For Si3C (P3m1), which thickness of a film with (11-20) faces brings the surface energy to 0.67 J/m², give or take 0.02 J/m²? We find out by running PET-OMat-S in UPET. Keep in mind that the runs are limited to 5.1, 6.7, 8.4 and 10.1 Å.

The first run, at 10.1 Å, gives 0.59 J/m². We started at the edge of the range and landed too low. From here the search can only go one way, so we try 8.4 Å. This gives 0.67 J/m². This lands close enough to 0.67 J/m², and we stop.